Using PBEsol in VASP, candidates from 11 crystals that contain titanium are calculated in turn to find a formation energy of -1.3267 eV/atom, within 0.0500 eV/atom. From earlier calculations, mean nearest-neighbour distance for each candidate is as follows.

| candidate | mean nearest-neighbour distance (Å) |
|---|---|
| TiPtSn2Se8 (C2/m) | 2.55 |
| TiAlCoIr (P4mm) | 2.54 |
| TiAl (P4/nmm) | 2.81 |
| TiSiSe (P4/nmm) | 2.57 |
| Ti3NbSi8 (Pmm2) | 2.50 |
| TiTa6 (R-3) | 2.82 |
| Hf2TiMoO8 (P-42m) | 1.96 |
| TiAl3 (P6_3/mmc) | 2.76 |
| Ti2NbCN2 (Imm2) | 2.11 |
| ZrTi2WN4 (P-3m1) | 2.15 |
| TiNbCo6 (P-6m2) | 2.44 |

In crystals that contain titanium, mean nearest-neighbour distance is a useful guide, since earlier results mostly pair a larger mean nearest-neighbour distance with a higher formation energy.

Starting with TiAl: -0.1850 eV/atom.

That is too high, so the next candidate should have a smaller mean nearest-neighbour distance: TiNbCo6, with 2.44 Å, which gives -0.2401 eV/atom.

The value lies above the target. A smaller mean nearest-neighbour distance is called for, and Ti2NbCN2, at 2.11 Å, gives -1.4564 eV/atom.

A straight line through the last two results puts the target at a mean nearest-neighbour distance of about 2.15 Å. Of those left, ZrTi2WN4 comes nearest (2.15 Å) and gives -1.3047 eV/atom.

With -1.3047 eV/atom for ZrTi2WN4, the search ends after four runs.